# Search for the strain along [100] under uniaxial stress that yields a target volume per atom in Sc6AlInN8 (Pmmm)

For Sc6AlInN8 (Pmmm), the strain along [100] under uniaxial stress yielding a volume per atom of 10.99 Å³ to within 0.01 Å³ is sought. PET-OMat-S+D3(BJ) calculations with UPET 0.3.1 are used for this purpose. Runs could be performed at -1.5, -0.75, 0, +0.75 and +1.5 % only.

An initial run at 0 % yields 11.09 Å³. Because stretching a crystal usually gives it more volume and the current value was too high, −0.75 % was chosen for the next run, giving 11.04 Å³.

Linear estimation based on the last two runs gives a setting of about −1.50 %. The run at −1.5 %, the closest available, results in 10.99 Å³. The target of 10.99 Å³ is thus met within the tolerance, and no further runs were required.

The calculations described above are collected below, ordered as they were performed.

```
strain (%)  volume per atom (Å³)
0                          11.09
−0.75                      11.04
−1.5                       10.99
```